The aim is to identify, among 8 crystals that contain antimony, a crystal whose effective electron mass is 0.289 mₑ within 0.040 mₑ. Calculations with WC in Quantum ESPRESSO are performed on one candidate at a time.

Earlier calculations provide the band gap of each candidate, as listed in the following table.

```
candidate     structure  band gap (eV)
NaSbF6            Fm-3m          4.974
CaMg2Sb2          P-3m1          0.709
TiCoSb     half-Heusler          1.095
KSbF6             Fm-3m          5.297
InAlSb2            P3m1          0.405
LiSbF6            Fm-3m          4.766
K3Sb              Fm-3m          0.882
TaFeSb     half-Heusler          0.855
```

The choice of candidates rests on earlier findings for crystals that contain antimony, according to which their band gaps and effective electron masses mostly increase together.

For NaSbF6, the first candidate, the effective electron mass is found to be 0.961 mₑ. The value lies above the target. The next candidate is therefore TiCoSb, with a smaller band gap of 1.095 eV, and its calculation yields 2.059 mₑ. The result for TiCoSb moved away from the target, contrary to the rule of thumb, which shows that the band gap does not determine the outcome alone. The search continues nonetheless. As the result is too high, InAlSb2 is chosen next, its band gap of 0.405 eV being smaller. It produces 0.041 mₑ. According to a straight line through the two most recent results, the target corresponds to a band gap of about 0.490 eV. The candidate closest to this value is CaMg2Sb2, with 0.709 eV, and it produces 0.296 mₑ. This crystal is therefore the one sought, and the search concludes.